## Searching crystals of space group Pm that contain phosphorus for a wanted effective electron mass

Among 13 crystals of space group Pm that contain phosphorus, we want one whose effective electron mass is 0.33 mₑ, within 0.02 mₑ. The effective electron mass comes from r2SCAN calculations in VASP, one crystal at a time.

Earlier calculations give the minimum direct gap of each candidate. The table lists them.

```
candidate    minimum direct gap (eV)
AlIn7AsP7                       1.07
Ga2In2AsP3                      0.65
Al3BAs2P2                       0.98
Ga8Sb2As3P3                     0.48
AlIn5As5P                       0.49
B4PN3                           1.92
Al3GaSb2AsP                     1.14
Nb2SbPO10                       1.95
Al4PN3                          1.06
AlGa2As2P                       1.65
Al4SbAs2P                       1.04
Na2AsPH8O10                     5.07
Al4Ga2As3P3                     1.73
```

For crystals of space group Pm that contain phosphorus, earlier results show that a larger minimum direct gap mostly goes with a larger effective electron mass. We use this to pick the next candidate.

The search begins with Na2AsPH8O10, which gives 0.64 mₑ. Too high. We move to a smaller minimum direct gap and choose Nb2SbPO10, whose minimum direct gap is 1.95 eV. The result is 0.75 mₑ. Against the rule of thumb, Nb2SbPO10 moves us away from the target. The minimum direct gap is clearly not all that counts. The search continues. To bring the result down, the next candidate is Ga8Sb2As3P3, whose minimum direct gap of 0.48 eV is smaller. It gives 0.07 mₑ. The linear estimate for the minimum direct gap is about 1.04 eV. No crystal left matches it exactly. Al4SbAs2P comes closest with 1.04 eV and gives 0.24 mₑ. We draw a straight line through the last two results. It points to a minimum direct gap of about 1.34 eV. The closest remaining crystal is Al3GaSb2AsP (1.14 eV). Its result is 0.35 mₑ. The result for Al3GaSb2AsP is 0.35 mₑ. This is within the tolerance, so the search ends after five runs.